For LaCeMg2 (Heusler), the biaxial strain in the (001) plane is sought at which the volume per atom equals 29.679 Å³ within 0.020 Å³. All runs use PET-OMat-S in UPET. Of all possible settings, only -1, -0.5, 0, +0.5 and +1 % are covered by calculations.

The search begins at 0 %, with a result of 29.861 Å³.
Given that stretching a crystal usually gives it more volume, and that the present result is too high, the search continues with -1 %. The value there is 29.686 Å³.
That result meets the target of 29.679 Å³ within the tolerance, so no further runs are needed.